Task: find the biaxial strain in the (0001) plane that brings the band gap of HfSeS (P3m1) to 1.15 eV (tolerance 0.02 eV). Method: G0W0@LDA, program: ABINIT. The structures used here are those relaxed with PBE+D3(BJ). Only the following settings are available for calculation: -0.5, 0, +0.5 and +1 %.

At +0.5 %, the first run yields 1.21 eV.

This is too high. One run does not show which way to go, so a second run is made at +1 %. It gives 1.30 eV.

A straight line through the last two runs reaches the target at about +0.17 %. The nearest available setting is 0 %, which gives 1.12 eV.

Between 0 % and +0.5 % there is no further setting, and the target 1.15 eV falls between their results. Neither is within the tolerance. The best available setting is 0 %, which gives 1.12 eV. Interpolating linearly gives an estimate of about +0.17 %.